# Screening crystals that contain phosphorus for a target maximum zone-centre phonon frequency without LO shift

Sought here is a crystal among 10 crystals that contain phosphorus with a maximum zone-centre phonon frequency without LO shift of 407 cm⁻¹, within 10 cm⁻¹. Values come from MACE-MPA-0 in MACE, one candidate at a time. Each candidate's mean atomic mass is known in advance and listed below.

| candidate | structure | mean atomic mass (u) |
|---|---|---|
| Ta2Au2P3Cl3 | Amm2 | 95.5 |
| RbNiP3O9 | R3 | 27.2 |
| Al2SbP | R3m | 51.7 |
| Ga5AsP3N | R3m | 53.0 |
| ZnAlPSe | R3m | 50.6 |
| NbP | P6_3/mmc | 61.9 |
| BaNi2AsP | I4mm | 72.1 |
| In5AsP3N | R3m | 75.6 |
| Al5AsP3N | R3m | 31.7 |
| Al5P3N2 | R3m | 25.6 |

Guiding the choice is a trend from earlier results for crystals that contain phosphorus: those with a higher mean atomic mass mostly have a lower maximum zone-centre phonon frequency without LO shift. A first calculation, for Al5AsP3N, returns 669 cm⁻¹. That is too high, so a crystal with a higher mean atomic mass is next: Al2SbP, whose mean atomic mass is 51.7 u. It gives 408 cm⁻¹. This is the crystal that was looked for. It meets 407 cm⁻¹, and the search needed two runs.